At which share of Se replaced by As does the lattice parameter b of PtSn2Se5S (Cm) come to 11.584 Å, within 0.010 Å? We answer this with calculations using PBE+D3(BJ) in VASP. The settings available for the runs were 0, 6.67, 10 and 20 %, and no others.

The first run, at 10 %, gives 11.459 Å. Since the value is too low and one run leaves the direction open, we add a run at 6.67 %, giving 11.403 Å.

From the last two runs, a linear estimate gives about 17.4 %. We take the nearest available setting, 20 %, and obtain 11.579 Å. Since the result now agrees with the target within the tolerance, no further runs are needed.